# Searching crystals of space group I-4m2 for a target volume per atom

Among 13 crystals of space group I-4m2, we seek one with a volume per atom of 27.96 Å³, allowing a deviation of 0.40 Å³. Each candidate is calculated separately with PBE, using GPAW 26.7.0. Before any calculation of the target property, the mean atomic mass of every candidate was already available, as listed below.

```
candidate    mean atomic mass (u)
CsGa3                       85.52
Si2Sn                       58.29
Ge4TeSeS2                   70.15
Ti4CS                       39.26
Sr2InCdBi4                 154.80
CsRbK2I2Br2                 88.77
Sr2GaCdBi4                 149.16
Ga2InP3                     57.86
GaGeSbS4                    56.05
Ga3Sb2As                    87.94
GeBi2Te2S2                 115.70
Ga3AsP2                     57.67
Sr2AlCdBi4                 143.82
```

In earlier results for crystals of space group I-4m2, a larger volume per atom mostly appears together with a higher mean atomic mass, and the search used this relation to decide which candidates to calculate.

The search starts with Ge4TeSeS2, whose volume per atom comes out at 22.53 Å³. Being below the target, this calls for a higher mean atomic mass. The next candidate is therefore CsRbK2I2Br2, whose mean atomic mass of 88.77 u leads to 47.67 Å³. From a straight line through the previous two points, the target should correspond to a mean atomic mass of about 74.17 u. The candidate nearest to this is CsGa3, with 85.52 u, which gives 27.48 Å³. That result is too low, so the next candidate is a crystal with a higher mean atomic mass: Ga3Sb2As, whose mean atomic mass is 87.94 u. It gives 27.91 Å³. This crystal is therefore the one the search was looking for, found after four runs.